The question is which biaxial strain in the (001) plane gives SrSnO3 (Imma) a density of 6.528 g/cm³, within 0.020 g/cm³. It was answered by calculations with PET-OMat-S in UPET. Calculations are available only at the following settings: -4.5, -3, -1.5 and 0 %.

A first calculation at 0 % yields 6.125 g/cm³. The value so far is too low. Since stretching a crystal usually lowers its density, the next setting to try is -3 %, which gives 6.383 g/cm³. From the last two runs, a linear estimate places the target at about -4.7 %. At -4.5 %, the closest available setting, the result is 6.522 g/cm³. At -4.5 % the result is 6.522 g/cm³, close enough to 6.528 g/cm³. The search took three runs.